## Strain along [001] under uniaxial stress as a handle on the uniaxial stress of BaAl4 (I4/mmm)

What we want is the strain along [001] under uniaxial stress at which BaAl4 (I4/mmm) has a uniaxial stress of -0.710 GPa, give or take 0.100 GPa. To find it, we run r2SCAN calculations in VASP. Here the choice is fixed in advance: a run is possible at -1.5, -0.75, +0.75 and +1.5 % and at no other setting.

We start at +0.75 % and get 0.737 GPa. With the value too high, and given that more stretching needs more tensile stress, the next setting to try is -1.5 %. It gives -1.462 GPa. A linear estimate from the last two runs points to about -0.73 %. Taking the nearest available setting, -0.75 %, we get -0.730 GPa. Here the result is inside the tolerance, and the search is done after three runs.

Here are all the runs from above, listed in the order they were done.

| strain (%) | uniaxial stress (GPa) |
|---|---|
| 0.75 | 0.737 |
| -1.5 | -1.462 |
| -0.75 | -0.730 |